# Search among crystals that contain selenium for a target mean nearest-neighbour distance

Among 10 crystals that contain selenium, one with a mean nearest-neighbour distance of 2.608 Å is sought. The tolerance is 0.010 Å. Candidates are calculated one after another with HSE06 in VASP 6.6.1. The table below lists the known mean atomic mass of each candidate.

| candidate | structure | mean atomic mass (u) |
|---|---|---|
| Pb8TeSe3S4 | Pm | 134.4 |
| In6Te2SeS12 | I4/m | 67.0 |
| LaLuSe3 | Pnma | 110.2 |
| Sc2AgAsSe2 | I-4m2 | 71.8 |
| YSe | rock salt | 83.9 |
| NbAg3Te3Se | R3m | 109.8 |
| In2AgAsSe2 | I-4m2 | 95.1 |
| CdSe | zinc blende | 95.7 |
| Mg5HgSe2S4 | P3m1 | 50.7 |
| CdHg5Se6 | P31m | 132.4 |

For crystals that contain selenium, earlier results link mean atomic mass and mean nearest-neighbour distance. A higher value of one mostly comes with a higher value of the other. The choice of candidates follows this. A first calculation for CdHg5Se6 yields a mean nearest-neighbour distance of 2.664 Å. The result is too high. So the search turns to a lower mean atomic mass. The choice is LaLuSe3, at 110.2 u. Its result is 2.812 Å. The result for LaLuSe3 moved away from the target, against the rule of thumb. So the mean atomic mass is not all that counts. The search goes on. We need a lower value, so we choose Sc2AgAsSe2 with its lower mean atomic mass of 71.8 u. It gives 2.604 Å. The result matches the target of 2.608 Å within the tolerance. The search ends with this crystal.